## Matching a wanted mean nearest-neighbour distance within crystals that contain magnesium

This search looks among 12 crystals that contain magnesium for one whose mean nearest-neighbour distance equals 2.42 Å, within 0.03 Å. Candidates are calculated one after the other with MACE-MPA-0 in MACE 0.3.16.

The following table gives the mean atomic mass of every candidate, which is known in advance.

```
candidate,structure,mean atomic mass (u)
MgCdGeSnO6,R3,42
MgZnCd2S4,P222_1,55
MgZn4O5,I-4,37
MgZnCd2Te3Se,P1,97
MgZr2PbO6,P4/mmm,51
MgZn2Se3,Immm,65
MgCd4O5,I-4,55
MgZn2O3,P3m1,34
MgGa2As2,R-3m,63
Mg6ZnGeSe8,C2/m,57
MgNbC2,P4/mmm,35
MgCuO2,P-6m2,30
```

The choice of candidates is guided by earlier results for crystals that contain magnesium: there, a higher mean atomic mass mostly comes with a larger mean nearest-neighbour distance.

Starting with MgCuO2, the calculated mean nearest-neighbour distance is 2.03 Å. To bring the value up, the next candidate should have a higher mean atomic mass. The choice is MgZnCd2S4, at 55 u, which gives 2.44 Å. This crystal is the one that was looked for, so the search ends here.